The search concerns Zn2CdHgS4 (Cm): which biaxial strain in the (010) plane gives a minimum direct gap of 2.629 eV, within 0.005 eV? It is carried out with PBE0@PBE in GPAW 26.7.0. Prior to these calculations, all structures had been relaxed with r2SCAN. No settings other than -3.6, -2.4, -1.2 and 0 % are available for runs.

A first run at 0 % gives 2.542 eV. The result from the first run, made at one end of the settings, is too low. The search is thus confined to one side, and −2.4 % follows. The value obtained is 2.616 eV. The direction was right, the step too short. The next run, at −3.6 %, gives 2.632 eV. The target of 2.629 eV is met within the tolerance. The search is complete after three runs.